The task is to find, among 9 antimony-doped crystals, one with a substitution energy of 2.850 eV within 0.070 eV. The substitution energy is calculated with PET-OMat-S in UPET 0.3.1, candidate by candidate.

Earlier calculations give the following change in volume per atom for the candidates:

<table>
<tr><th>candidate</th><th>crystal structure</th><th>defect</th><th>change in volume (%)</th></tr>
<tr><td>Zr2Ti2Si3Ge</td><td>Pm</td><td>Sb-doped, cell of 32 atoms</td><td>2.0</td></tr>
<tr><td>Hg2SeS</td><td>P3m1</td><td>Sb-doped, cell of 36 atoms</td><td>1.1</td></tr>
<tr><td>LiSi2N3</td><td>Cmc2_1</td><td>Sb-doped, cell of 36 atoms</td><td>3.3</td></tr>
<tr><td>HfNi3</td><td>P6_3/mmc</td><td>Sb-doped, cell of 24 atoms</td><td>0.0</td></tr>
<tr><td>Mg2ZnCdS4</td><td>R3m</td><td>Sb-doped, cell of 32 atoms</td><td>2.8</td></tr>
<tr><td>La2CuO4</td><td>I4/mmm</td><td>Sb-doped, cell of 35 atoms</td><td>2.3</td></tr>
<tr><td>WSi2</td><td>I4/mmm</td><td>Sb-doped, cell of 27 atoms</td><td>2.7</td></tr>
<tr><td>In2S3</td><td>R-3c</td><td>Sb-doped, cell of 40 atoms</td><td>2.3</td></tr>
<tr><td>Si4GeC3</td><td>Amm2</td><td>Sb-doped, cell of 32 atoms</td><td>2.0</td></tr>
</table>

Earlier results for antimony-doped crystals show that those with a larger change in volume per atom mostly have a higher substitution energy. This guides the choice.

Sb-doped WSi2 comes first and gives 2.584 eV.

Since the value is too low, we pick Sb-doped Mg2ZnCdS4, whose change in volume per atom is larger at 2.8 %. The result is 2.845 eV.

The target of 2.850 eV is met, and the search ends with this crystal.